Which of 14 crystals of space group C2/m has an effective hole mass of 2.00 mₑ, within 0.10 mₑ? Candidates are calculated one after another with r2SCAN, run in VASP. Relaxation of the structures was done earlier, with PBE, a different method. The candidates and their band gap, taken from earlier calculations:

```
candidate   band gap (eV)
Lu2AlGaO6            4.04
Ba4TaGaO8            3.50
Rb2LaLuS4            2.82
Pb6Se5O              0.67
Sc4InN5              1.13
AgAu3S2              0.48
MgGeO2               2.74
Sc2AlN3              0.85
BaTi2O5              2.24
Sc3InN4              1.37
K2LaLuS4             2.85
CaMnTe2              1.29
Si6GeSnO16           3.89
Zr2TiSiO8            1.85
```

Earlier results for crystals of space group C2/m show that those with a larger band gap mostly have a larger effective hole mass. This was used to guide the choice.

The first candidate is Ba4TaGaO8, with an effective hole mass of 3.53 mₑ.

Too high. Next comes Zr2TiSiO8, whose band gap is smaller (1.85 eV). Result: 2.04 mₑ.

This crystal matches the target, so the search is stopped. Total: two runs.